The goal is a density of 4.39 g/cm³ for In4SbAsP2 (Pm), with a tolerance of 0.09 g/cm³. We vary the share of In replaced by Al and calculate each case with revTPSS in VASP. Only a fixed set of settings can be run: 0, 25, 50, 75 and 100 %.

The first run, at 75 %, gives 3.85 g/cm³. That is too low. One run does not show which way to go, so a second run follows at 100 %. It gives 3.28 g/cm³. A linear estimate from the last two runs puts the target at about 51 %. The closest setting we can use is 50 %, and it gives 4.37 g/cm³. This meets the target of 4.39 g/cm³ within the tolerance. The search took three runs.